Which share of O replaced by P gives SnO2 (rutile) a distance to the site's neighbours of 2.358 Å, within 0.006 Å? Runs with r2SCAN in the unnamed plane-wave code settle it. The search is limited to 0, 3.12, 6.25 and 12.5 %, as runs at other settings are not possible.

Starting at 0 % gives 2.064 Å.
Starting at the extreme setting left a value that is too low. Every remaining setting lies on one side. The next run uses 3.12 % and gives 2.362 Å.
That result is close enough to 2.358 Å. The search stops after two runs.